Tuning the volume per atom of TiO2 (Pbcn) by biaxial strain in the (100) plane

The aim was to find the biaxial strain in the (100) plane at which TiO2 (Pbcn) has a volume per atom of 10.706 Å³, to within 0.020 Å³, using MACE-MPA-0 calculations in MACE. Calculations are available only at -1.5, -0.75, 0, +0.75 and +1.5 %, so the answer is limited to these settings.

At 0 %, the starting point, the result is 10.571 Å³. It is known that stretching a crystal usually gives it more volume. As the value so far is too low, the search turned to +1.5 %, where the result was 10.740 Å³. With the target between the values at 0 % and +1.5 %, we tried +0.75 %, between the two, which yields 10.655 Å³. Between the neighbouring settings +0.75 % and +1.5 % the result crosses the target of 10.706 Å³, but neither lies within the tolerance, so no available setting fits. Of the two, +1.5 % comes closest with 10.740 Å³, and a linear estimate puts the target at about +1.20 %.

A complete list of these runs, in the order in which they were made, is given in the table that follows.

```
strain (%)  volume per atom (Å³)
0                         10.571
1.5                       10.740
0.75                      10.655
```